The task: among 8 crystals of four elements, find one with an effective electron mass of 1.4 mₑ, within 0.1 mₑ. Each candidate takes a PBEsol calculation in Quantum ESPRESSO, run one after another. Earlier calculations give the minimum direct gap of each candidate:

\begin{tabular}{lr}
\hline
candidate & minimum direct gap (eV) \\
\hline
ZnPb3Se2S2 (P3m1) & 1.4 \\
Cs2InAgF6 (Fm-3m) & 1.9 \\
ScZn2CuS4 (I-42m) & 1.9 \\
Y2AlIn3N6 (Cm) & 0.6 \\
Y3AlIn2N6 (P31m) & 1.0 \\
Zn2CdHgS4 (R3m) & 0.6 \\
BaMgTi2O6 (R3m) & 2.6 \\
Y2ScBN4 (Cm) & 1.9 \\
\hline
\end{tabular}

For crystals of four elements, earlier results suggest that the effective electron mass is mostly larger when the minimum direct gap is larger. We let this guide the search. First comes Zn2CdHgS4: 0.1 mₑ. Since the value is too low, the next candidate has a larger minimum direct gap: BaMgTi2O6 with 2.6 eV, giving 1.5 mₑ. This crystal meets the target within the tolerance, and the search ends after two runs.